A target effective electron mass among crystals of space group P3m1

Among 9 crystals of space group P3m1, one with an effective electron mass of 1.1 mₑ, within 0.1 mₑ, is wanted. Calculations with r2SCAN in GPAW 26.7.0 treat one candidate at a time.

The following table gives the minimum direct gap of the candidates. The values come from earlier calculations.

\begin{tabular}{lr}
\hline
candidate & minimum direct gap (eV) \\
\hline
AlGaSbAs & 0.76 \\
NaAgBr2 & 2.32 \\
BaTiS3 & 1.02 \\
ZnSe & 1.92 \\
NaAgCl2 & 2.55 \\
NaAgF2 & 1.41 \\
Si3SnO8 & 3.96 \\
LaScO3 & 4.17 \\
AlGa4InAs6 & 0.57 \\
\hline
\end{tabular}

Earlier work on crystals of space group P3m1 shows a common tendency. Those with the larger minimum direct gap mostly also have the larger effective electron mass. The next candidate is chosen with this in mind.

Starting with AlGa4InAs6, we obtain 0.1 mₑ.

The next candidate, LaScO3, has a larger minimum direct gap of 4.17 eV, since the last result was too low. It gives 1.0 mₑ.

The result falls within the tolerance around the target. This crystal is therefore the one looked for, found after two runs.